Here the target is a band gap of 1.979 eV for Mg2AlCuSe4 (I-42m), within 0.009 eV, and the quantity we vary is the biaxial strain in the (100) plane. Calculations are done with r2SCAN in the unnamed code. Keep in mind that calculations are available only at -3, -1.5, 0, +1.5 and +3 %, so the answer has to be one of these settings.

A first run at 0 % gives 1.937 eV. Since the result lies below the target and a single run shows no trend, we add a run at -3 %. It gives 2.016 eV.

The linear estimate through the last two runs is about -1.6 %. At -1.5 %, the nearest setting available, the result is 1.977 eV. This is within the tolerance, so the search stops here.

The following table gathers every run from the steps above, in the order they were made.

| strain (%) | band gap (eV) |
|---|---|
| 0 | 1.937 |
| -3 | 2.016 |
| -1.5 | 1.977 |